The question is which biaxial strain in the (100) plane brings the mean nearest-neighbour distance of LiMgN (Pnma) to 2.03 Å, within 0.01 Å. Calculations with PET-MAD-S 1.6 in UPET answer it. The set of possible settings is limited to -4.5, -3, -1.5 and 0 %.

Starting at 0 % yields 2.10 Å. The value so far is too high. It is known that stretching a crystal usually moves its atoms apart. This points to -3 %. The run there gave 2.06 Å. Fitting a straight line to the last two points puts the target at about -5.3 %. The run at -4.5 %, the nearest option, gives 2.03 Å. This is close enough to 2.03 Å. The search is complete.